The pressure at which NaN3 (R-3m) reaches a target lattice parameter a

For NaN3 (R-3m), we search for the pressure at which the lattice parameter a equals 3.63 Å within 0.02 Å. All runs use PBEsol in VASP. Runs are possible at 0, 2.5, 5, 7.5 and 10 GPa, and at no other setting.

At 2.5 GPa, the first calculation yields 3.49 Å. The current result is too low. We use the fact that pressure usually shortens the lattice parameters and choose 0 GPa as the next setting. This run gives 3.64 Å. We accept this result, since it falls within the tolerance around the target 3.63 Å. The search ends after two runs. Between the runs, an interpolation places the exact value of 3.63 Å near 0.17 GPa.